Goal: among 12 crystals that contain lithium, one with a Debye temperature of 313.7 K, within 10.0 K. Candidates run one by one with PBEsol in VASP. Each candidate already has a calculated volume per atom, listed below.

```
candidate     structure  volume per atom (Å³)
Li4Mg4As3P        P-43m                18.977
LiAgGe         P6_3/mmc                16.335
Li2GaIr           F-43m                12.948
LiAl3As2Se2       P-4m2                22.887
SrLiP          P6_3/mmc                21.567
LiBS2             I-42d                14.489
LiTiO2           P4/mmm                 8.471
LiNbAg2S4         P-42m                26.218
Cs3LiBr4          Pm-3m                42.686
LiIn2Rh         Heusler                16.591
LiSc          CsCl type                20.537
LiAu3        Cu3Au type                15.802
```

In earlier results for crystals that contain lithium, the Debye temperature is mostly lower when the volume per atom is larger. This is used to pick candidates.

1. Cs3LiBr4 first: 126.3 K.
2. The result is too low, so LiNbAg2S4 follows, its volume per atom smaller at 26.218 Å³. Result 195.6 K.
3. The value lies below the target, and a candidate with a smaller volume per atom is taken: SrLiP (21.567 Å³), which gives 411.3 K.
4. By a straight line through the last two points, the target lies near 23.671 Å³ in volume per atom. LiAl3As2Se2 (22.887 Å³) is nearest and gives 307.4 K.

This is the crystal sought, found after four runs.